Screening crystals of space group P3m1 by elastic constant C13

One candidate at a time, calculations with PET-OMAD-S+D3(BJ) in UPET determine the elastic constant C13 until one of 10 crystals of space group P3m1 gives 44.68 GPa within 2.00 GPa. Earlier calculations give the volume per atom of each candidate, as the following table lists.

| candidate | volume per atom (Å³) |
|---|---|
| AlGa2P3 | 19.69 |
| YScAlN3 | 10.94 |
| Si5PbC6 | 11.28 |
| AlGa2As3 | 22.09 |
| Mg4Si3SnN8 | 11.33 |
| Zn2Cd2TeS3 | 23.11 |
| Ga6As5P | 21.55 |
| AlGa2N3 | 10.89 |
| AlGa2Sb3 | 27.73 |
| Zn5CdTe3Se3 | 25.15 |

The search relies on a trend from earlier results for crystals of space group P3m1: where the volume per atom is larger, the elastic constant C13 is mostly lower.

The search starts with AlGa2As3, whose elastic constant C13 comes out at 36.98 GPa.

Too low. A candidate with a smaller volume per atom follows, namely AlGa2P3 at 19.69 Å³, and yields 46.29 GPa.

This crystal is the one the search looks for, so the search stops here.